This search goes through 12 antimony vacancies in crystals that contain tellurium one at a time, calculating the defect formation energy with rev-vdW-DF2 in VASP 6.6.1, until one reaches 1.15 eV within 0.04 eV. The table gives the maximum shift of a host atom of each candidate, taken from earlier calculations.

| candidate | crystal structure | defect | max. shift of a host atom (Å) |
|---|---|---|---|
| GeSb2Te3Se | R3m | Sb vacancy (site 1 of 2), cell of 27 atoms | 0.20 |
| Sb6Te7Se2 | C2/m | Sb vacancy (site 2 of 2), cell of 29 atoms | 0.24 |
| BiSbTe2Se | P2/m | Sb vacancy, cell of 29 atoms | 0.21 |
| SnBiSbTe4 | R3m | Sb vacancy, cell of 27 atoms | 0.20 |
| ScGe2SbTe5 | P3m1 | Sb vacancy, cell of 35 atoms | 0.21 |
| GeSb2Te4 | R3m | Sb vacancy (site 2 of 2), cell of 27 atoms | 0.40 |
| GeBiSb3Te7 | P3m1 | Sb vacancy (site 3 of 3), cell of 35 atoms | 0.21 |
| GeSb2Te2S2 | R3m | Sb vacancy (site 1 of 2), cell of 27 atoms | 0.29 |
| GeSb2Te2Se2 | R3m | Sb vacancy (site 2 of 2), cell of 27 atoms | 0.50 |
| GeBi2Sb2Te7 | P3m1 | Sb vacancy (site 1 of 2), cell of 35 atoms | 0.16 |
| Ge2Sb2Te5 | P-3m1 | Sb vacancy, cell of 35 atoms | 0.26 |
| Sb2Te2Se | P-1 | Sb vacancy (next to 2 Se and 4 Te), cell of 29 atoms | 0.24 |

Going by earlier results for antimony vacancies in crystals that contain tellurium, candidates with a larger maximum shift of a host atom should mostly have a lower defect formation energy, so the choice is made on that basis.

For the Sb vacancy in Sb2Te2Se, the first candidate, the defect formation energy is 1.53 eV.

The value is too high, so the next candidate, the Sb vacancy in GeSb2Te2S2, has a larger maximum shift of a host atom (0.29 Å). It yields 0.79 eV.

A straight line through the last two results puts the target at a maximum shift of a host atom of about 0.27 Å. Of those left, the Sb vacancy in Ge2Sb2Te5 comes nearest (0.26 Å), and it gives 1.17 eV.

This crystal matches the target of 1.15 eV, and the search stops.